Goal: find the pressure that brings the minimum direct gap of BaSrTi2O6 (P4/mmm) to 2.01 eV, give or take 0.01 eV. Method: AM05, code: Quantum ESPRESSO. The crystal structures were relaxed beforehand with PBE, not with the method used for these values. Calculations can be done at 0, 3, 6 and 12 GPa, and at no other setting.

At 6 GPa the result is 2.08 eV.

We are above the target and do not yet know which way to move. So the next run is at 0 GPa, which gives 2.01 eV. This is within the tolerance, and the search is complete after two runs.